For PbZrO3 (Amm2), which biaxial strain in the (010) plane gives a density of 7.51 g/cm³, within 0.02 g/cm³? We answer this with calculations in UPET, using PET-OMat-S. A run may be requested at -1.6, -0.8, 0, +0.8 and +1.6 %, but not at any other setting.

A first calculation at -0.8 % yields 7.75 g/cm³. So far the result is too high. Given that stretching a crystal usually lowers its density, the setting on the side indicated is 0 %, and it yields 7.68 g/cm³. The last two points, joined by a straight line, reach the target at about +1.94 %. The closest available setting, +1.6 %, gives 7.52 g/cm³. Since this is close enough to 7.51 g/cm³, the search ends at this point.